This page records a search for the biaxial strain in the (0001) plane at which the mean nearest-neighbour distance of W4Te3Se5 (P3m1) comes to 2.5999 Å, with a tolerance of 0.0009 Å. All runs use rev-vdW-DF2 in Quantum ESPRESSO. Only the settings -1, 0, +1 and +2 % are available for runs.

Starting at +1 %, the result is 2.6054 Å. The current value is too high. It is known that stretching a crystal usually moves its atoms apart, so 0 % is the sensible next step. The run at 0 % gives 2.5995 Å. This meets the target of 2.5999 Å within the tolerance, so no further runs are needed. Between the runs, the value would be exactly 2.5999 Å at about +0.07 %, by interpolation.